Among 13 crystals of three elements, which one has a minimum direct gap of 2.53 eV, within 0.09 eV? TPSS calculations in VASP are run for one candidate at a time. Relaxation of the structures was done earlier, with PBEsol.

Candidates and their known mean atomic mass:

```json
[
  {"candidate": "In2AsP (Cm)", "mean atomic mass (u)": 83.9},
  {"candidate": "Zn2SeS (P-4m2)", "mean atomic mass (u)": 60.4},
  {"candidate": "Mg5Cd3S8 (P-4)", "mean atomic mass (u)": 44.7},
  {"candidate": "AgSbSe2 (P3m1)", "mean atomic mass (u)": 96.9},
  {"candidate": "Al3In2P5 (R3m)", "mean atomic mass (u)": 46.5},
  {"candidate": "AlGa2As3 (P-4m2)", "mean atomic mass (u)": 65.2},
  {"candidate": "ZrSiO4 (P-4m2)", "mean atomic mass (u)": 30.6},
  {"candidate": "Sr2TiO4 (I4/mmm)", "mean atomic mass (u)": 41.0},
  {"candidate": "Zn2SeS (R3m)", "mean atomic mass (u)": 60.4},
  {"candidate": "SiTeO4 (Cmmm)", "mean atomic mass (u)": 36.6},
  {"candidate": "Pb4Te3Se (R3m)", "mean atomic mass (u)": 161.3},
  {"candidate": "Al4GaSb5 (R3m)", "mean atomic mass (u)": 78.6},
  {"candidate": "AlPO4 (I-4)", "mean atomic mass (u)": 20.3}
]
```

For crystals of three elements, earlier results indicate that the minimum direct gap is mostly smaller where the mean atomic mass is higher. The search uses this to decide which candidate to try. First candidate: SiTeO4, with 0.83 eV. Below the target. A lower mean atomic mass is needed, so AlPO4 comes next, with 20.3 u. Its result is 6.16 eV. By a straight line through the two latest results, the target lies near a mean atomic mass of 31.4 u. ZrSiO4 is closest among the rest, at 30.6 u, and gives 2.47 eV. That matches 2.53 eV. Search done after three runs.